Here we search for the pressure that gives CuAg5As2S8 (C2) a volume per atom of 21.94 Å³, with a tolerance of 0.04 Å³, by running HSE06 calculations in VASP 6.6.1. Runs are available at 0, 0.5, 1, 1.5 and 2 GPa and at no other settings.

The first run, at 0 GPa, gives 22.13 Å³. It helps to recall that pressure lowers the volume per atom. With the value too high, this points us toward 1 GPa, which gives 21.74 Å³.

From a linear estimate through the last two runs we get about 0.49 GPa, so we run at the nearest available setting, 0.5 GPa. It gives 21.93 Å³. This lies within the tolerance, so we are done.

The table below lists every run described above, in the order in which it was made.

| pressure (GPa) | volume per atom (Å³) |
|---|---|
| 0 | 22.13 |
| 1 | 21.74 |
| 0.5 | 21.93 |